This entry seeks, among 13 crystals of space group R3m, one with a minimum optical phonon frequency of 89.6 cm⁻¹, within 6.0 cm⁻¹. The minimum optical phonon frequency is calculated for one candidate at a time with PET-OMAD-S in UPET 0.3.1. The table lists the mean nearest-neighbour distance for each candidate, known from earlier calculations.

| candidate | mean nearest-neighbour distance (Å) |
|---|---|
| In7SbAs5P | 2.630 |
| GaIn3As3P | 2.547 |
| Ge5Te4Se | 2.689 |
| Zn4CdS5 | 2.335 |
| TiNbC | 2.119 |
| Al2Ga2Sb3As | 2.581 |
| Sc2AlIn2N5 | 2.212 |
| GaCdSbSe | 2.554 |
| TaZnSb2 | 2.631 |
| HfMoC | 2.154 |
| AlGa4As5 | 2.453 |
| Ga4InSb3As2 | 2.569 |
| Zn3Pt3Sn2 | 2.587 |

For crystals of space group R3m, earlier results show that the minimum optical phonon frequency is mostly lower where the mean nearest-neighbour distance is larger. This rule guides which candidate comes next.

Ge5Te4Se comes first. Its minimum optical phonon frequency is 36.0 cm⁻¹. Since the result falls short of the target, GaIn3As3P follows, its mean nearest-neighbour distance being smaller at 2.547 Å. The result is 35.6 cm⁻¹. Against expectation, the result for GaIn3As3P moves away from the target, so mean nearest-neighbour distance is not the only influence. With the result too low, Zn4CdS5 is chosen for its smaller mean nearest-neighbour distance of 2.335 Å. It returns 37.6 cm⁻¹. With the result too low, HfMoC is chosen for its smaller mean nearest-neighbour distance of 2.154 Å. It returns 158.6 cm⁻¹. From a linear estimate the target lies near a mean nearest-neighbour distance of 2.257 Å. Among the candidates left, Sc2AlIn2N5 at 2.212 Å is closest. It returns 91.6 cm⁻¹. This is the crystal the search was looking for, found after five runs.